The search concerns WGe2 (I4/mmm): which biaxial strain in the (100) plane gives a Fermi velocity of 4.68 ×10⁵ m/s, within 0.01 ×10⁵ m/s? It is carried out with PBE in GPAW. Runs are restricted to the settings -0.5, 0, +0.5 and +1 %.

First, −0.5 % is tried, giving 4.58 ×10⁵ m/s. The result from the first run, made at one end of the settings, is too low. The search is thus confined to one side, and +0.5 % follows. The value obtained is 4.62 ×10⁵ m/s. The last change moved toward the target without reaching it. At +1 %, further along, 4.68 ×10⁵ m/s is obtained. The target is reached within the tolerance, and the search is stopped.